### How the biaxial strain in the (001) plane sets the band gap of YAl3N4 (Cmmm)

Suppose we need the band gap of YAl3N4 (Cmmm) to be 2.644 eV, to within 0.007 eV. At which biaxial strain in the (001) plane does that happen? Calculations with G0W0@PBE in VASP can tell us. For the geometry, the structures were taken as relaxed earlier with PBE. Keep in mind that runs can only be done at the following settings: -1.5, 0, +1.5 and +3 %.

To begin, a run at 0 % yields 2.622 eV. The value is too low. To learn which way to move, we need a second point, so we run at +3 % and get 2.700 eV. A straight line through the last two runs reaches the target at about +0.8 %. The nearest available setting is +1.5 %, which gives 2.639 eV. That is within the tolerance of the target, so the search is finished.